Films with (110) faces and their minimum direct gaps: finding a match

We have 10 films with (110) faces and want one whose minimum direct gap is 2.298 eV, plus or minus 0.100 eV. One candidate at a time, we calculate it with r2SCAN+D3(BJ)-ATM in the unnamed code. Each candidate's mean nearest-neighbour distance is already known from earlier calculations, and the table shows them.

```
candidate      crystal structure                    film  mean nearest-neighbour distance (Å)
Ca2Ge3O8(110)               C2/m                  15.4 Å                                1.891
ZrO2(110)                 P2_1/c                   7.3 Å                                2.023
YSc4InN6(110)                  –  9 Å, In at the surface                                2.227
Bi2SeO6(110)                Ccce                   8.0 Å                                1.885
YSc4AlN6(110)                  –  9 Å, Al at the surface                                2.113
CuBSe2(110)                I-42d                   3.7 Å                                2.054
NbN(110)                  I4_1md                  17.5 Å                                2.178
K2NaAlF6(110)              Fm-3m                   5.7 Å                                2.000
K2O(110)            antifluorite                   9.0 Å                                2.644
ScAlN2(110)               P4/mmm                  15.0 Å                                2.093
```

Earlier results for films with (110) faces show that those with a larger mean nearest-neighbour distance mostly have a smaller minimum direct gap. That gives us a way to choose the next candidate.

For the first run we take ZrO2(110) and get 4.302 eV. The result is above the target, so we pick a crystal with a larger mean nearest-neighbour distance, namely NbN(110) at 2.178 Å, and get 0.391 eV. A linear estimate from the last two results points to a mean nearest-neighbour distance of roughly 2.102 Å. So we take ScAlN2(110), whose mean nearest-neighbour distance is 2.093 Å, and get 1.523 eV. Using a straight line through the two latest results, we'd want a mean nearest-neighbour distance of about 2.035 Å. Among those left, CuBSe2(110) is nearest at 2.054 Å, and its result is 2.272 eV. This result falls within the tolerance, which makes this crystal the one being looked for.